Finding the right pressure for a chosen band gap in CdPbTe2 (P3m1)

The goal is a band gap of 0.301 eV for CdPbTe2 (P3m1), give or take 0.010 eV. The question is what pressure gets there. We use LDA calculations in GPAW 26.7.0 to find out. Runs were possible at a fixed set of settings only. These were 0, 0.5, 1, 1.5 and 2 GPa.

A first calculation at 0 GPa gives 0.510 eV.

The first run sat at one end of the range of settings, and its value was too high. That leaves only settings on one side. The next run uses 0.5 GPa. It gives 0.458 eV.

A linear estimate puts the target at roughly 2.01 GPa. We try 2 GPa, the nearest setting, and get 0.306 eV.

The value is within the tolerance. No further runs are needed.